Selecting from crystals of four elements by band gap

The question here is which of 13 crystals of four elements has a band gap of 0.96 eV, within 0.10 eV. The band gap is calculated one candidate at a time with PBEsol in VASP 6.6.1.

To guide the choice, the table below gives the known mean atomic mass of every candidate.

```
candidate    structure  mean atomic mass (u)
Y2AlGa2N5         R-3m                 41.43
Zn5CdTe5O         P3m1                 91.11
TaNbAl2O8         Cmmm                 37.98
CsKAg2O2          Immm                 69.96
Ba2HfPbO6        Fm-3m                 75.63
K2TaPO6          Fm-3m                 38.61
Zr2W3MoN6           Cm                 76.16
Ti2TaNbSi4        Pmm2                 60.24
Al4GaInN6           P1                 31.38
PdIr3SiGe3          Pm                116.13
Ca2Au3PdSi4       C222                 88.98
Cs2KLiCl4         P4mm                 56.71
CsK2La3S6         C2/m                 68.35
```

Earlier results for crystals of four elements show that those with a higher mean atomic mass mostly have a smaller band gap. This guides the choice of the next candidate. The first candidate is Zr2W3MoN6, and its band gap comes out as 0.00 eV. That is below the target, so we choose Ti2TaNbSi4, whose mean atomic mass of 60.24 u is lower. It gives 0.00 eV. Since the value is too low, the next candidate is Y2AlGa2N5, with a lower mean atomic mass of 41.43 u. Its result is 0.90 eV. The search is complete after three runs, with this crystal as the result.